For Hf3Ta2N5 (C2/m), we seek the biaxial strain in the (001) plane at which the density equals 14.20 g/cm³ within 0.03 g/cm³, using PBEsol calculations in VASP 6.6.1. For reference, the available settings are 0, +1.2, +2.4 and +3.6 %, and no others.

The first run, at 0 %, gives 14.64 g/cm³. So far the result is too high, and stretching a crystal usually lowers its density. The search therefore continues with +1.2 %, and the value becomes 14.42 g/cm³. From the last two runs, a linear estimate gives roughly +2.4 %. The next run is at +2.4 %, the nearest available setting, with a result of 14.20 g/cm³. That is close enough to the target of 14.20 g/cm³, and the search stops here.